This page tracks a search through 11 films with (100) faces that contain oxygen for a work function of 5.264 eV within 0.100 eV, with each candidate calculated separately in the unnamed plane-wave code at the PBE level. Below is the mean nearest-neighbour distance of every candidate as obtained in earlier calculations.

```
candidate,crystal structure,film,mean nearest-neighbour distance (Å)
ZrTi2O(100),Cmmm,7.0 Å,2.14
IrO2(100),rutile,9.1 Å,1.96
TiRuO4(100),Cmmm,6.5 Å,1.89
Ti4O5(100),I4/m,13.3 Å,2.01
CoCu2O3(100),Pmmn,7.6 Å,1.86
RuWO4(100),Cmmm,6.8 Å,1.90
HfWO4(100),Pmn2_1,7.6 Å,1.97
VTeO(100),Cmmm,6.4 Å,2.07
YTiO3(100),Pnma,11.4 Å,2.03
VMnO4(100),Pmn2_1,7.2 Å,1.77
V2SO3(100),–,"9 Å, S at the surface",1.92
```

Among films with (100) faces that contain oxygen, a larger mean nearest-neighbour distance has mostly gone together with a smaller work function in earlier results. We use this to choose the next candidate.

The search begins with YTiO3(100), at 3.164 eV. Below target. The next choice is CoCu2O3(100), with a smaller mean nearest-neighbour distance of 1.86 Å. Its result is 5.213 eV. With this result the search is complete, as this crystal is the one we set out to find.